Which of 14 crystals of space group P-6m2 has a volume per atom of 18.602 Å³, within 0.500 Å³? The volume per atom is calculated for one candidate at a time with PBE in VASP 6.6.1. For each candidate the mean atomic mass is known beforehand:

| candidate | mean atomic mass (u) |
|---|---|
| In2SbP3 | 74 |
| Ag2Hg | 139 |
| NiCu11 | 63 |
| ScFe3Ru3P4 | 58 |
| AlGaIn2O6 | 42 |
| ScCo6P4 | 47 |
| Ti4AlCdC2 | 44 |
| In2AgAuPd2 | 125 |
| YMn6Si3Ge2Sn | 59 |
| V2W3N5 | 72 |
| La4N2O3 | 70 |
| Ti3CrN4 | 31 |
| Co6WMo | 79 |
| BaSrHf2S6 | 77 |

The choice is guided by earlier results for crystals of space group P-6m2, in which the volume per atom is mostly larger where the mean atomic mass is higher. Starting with AlGaIn2O6, the result is 11.634 Å³. Since the value is too low, Co6WMo follows, with its higher mean atomic mass of 79 u. The result is 11.520 Å³. Contrary to the rule of thumb, Co6WMo departs further from the target, showing that mean atomic mass does not decide alone. To raise the result, In2AgAuPd2, with a higher mean atomic mass of 125 u, is calculated next: 18.255 Å³. This meets the target of 18.602 Å³ within the tolerance, so the crystal is the one looked for.